Using FLEUR at the WC level, we looked for a crystal among 12 crystals that contain sulfur whose band gap is 1.639 eV, within 0.060 eV, one calculation at a time. The crystal structures had been relaxed beforehand with r2SCAN. For all candidates the mean atomic mass is already available:

| candidate | mean atomic mass (u) |
|---|---|
| Pb2SeS (P4/mmm) | 131.36 |
| Pt2SeS (P4/mmm) | 125.30 |
| Pb2SeS (R-3m) | 131.36 |
| NbInCS (R3m) | 62.95 |
| CuInS2 (I-42d) | 60.62 |
| KTaS3 (cubic perovskite) | 63.25 |
| Hg4Te2SeS (P4/mmm) | 146.07 |
| Zn2SeS (P-4m2) | 60.45 |
| Zn2SeS (P3m1) | 60.45 |
| Mg2SeS (I-42d) | 39.91 |
| Cd2TeS (R3m) | 96.12 |
| NaScS2 (R-3m) | 33.02 |

Earlier results for crystals that contain sulfur suggest that the band gap is mostly smaller where the mean atomic mass is higher, and the search uses this as a guide. We began with Cd2TeS, which gives 0.000 eV. Below the target, hence a lower mean atomic mass: NaScS2, with 33.02 u, gives 1.598 eV. So this is the one, and the search is complete after two runs.